### Finding a crystal with a chosen band gap among crystals that contain germanium

Which of 10 crystals that contain germanium has a band gap of 3.8 eV, within 0.2 eV? I calculate the band gap candidate by candidate with r2SCAN+D3(BJ) in VASP. The geometries had been relaxed with PBEsol before I ran these calculations.

I use the known mean atomic mass of each candidate, given in this table:

| candidate | mean atomic mass (u) |
|---|---|
| SiGeSn (C2/m) | 73.1 |
| Al2Ga2GeO8 (C2/m) | 30.3 |
| ZnGeAsP (P-4) | 61.0 |
| SiGeO4 (Cmmm) | 27.5 |
| SiGe5N8 (I-4) | 35.9 |
| Li4MgZnSiGeO8 (Pm) | 21.6 |
| SiGe2Pb (P3m1) | 95.1 |
| SiGeN2O (Cm) | 28.9 |
| Cu3Ge (P-6m2) | 65.8 |
| GeSn2C (P3m1) | 80.5 |

In earlier results for crystals that contain germanium, the ones with a higher mean atomic mass have mostly shown a smaller band gap. This guides which candidate I try next.

1. My first calculation is for SiGe2Pb. It gives 0.0 eV.
2. The last value is too low. I continue with SiGe5N8, whose mean atomic mass of 35.9 u is lower, and get 2.8 eV.
3. Since the result falls short of the target, I choose Li4MgZnSiGeO8, with a lower mean atomic mass of 21.6 u. It yields 4.5 eV.
4. I estimate with a straight line through the last two results that the target lies at a mean atomic mass of about 27.5 u. The nearest remaining candidate, SiGeO4 (27.5 u), gives 3.8 eV.

This crystal is the one I was looking for, so the search ends here.